### Adjusting biaxial strain in the (0001) plane to reach a specified minimum direct gap in WMoSe4 (P-6m2)

The aim is to find the biaxial strain in the (0001) plane at which WMoSe4 (P-6m2) has a minimum direct gap of 2.558 eV, within 0.020 eV. Each run is a PBE0@PBE calculation in GPAW 26.7.0. The crystal structures had been relaxed beforehand with PBE+D3(BJ). The available settings are -1.6, -0.8, 0, +0.8 and +1.6 %, and runs at any other setting are not possible.

At 0 %, the result is 2.647 eV. Too high. To find the direction, a second run follows at −0.8 %, giving 2.743 eV. A straight line through the last two runs reaches the target at about +0.74 %. The nearest available setting is +0.8 %, which gives 2.554 eV. This matches the target within tolerance. Three runs in total.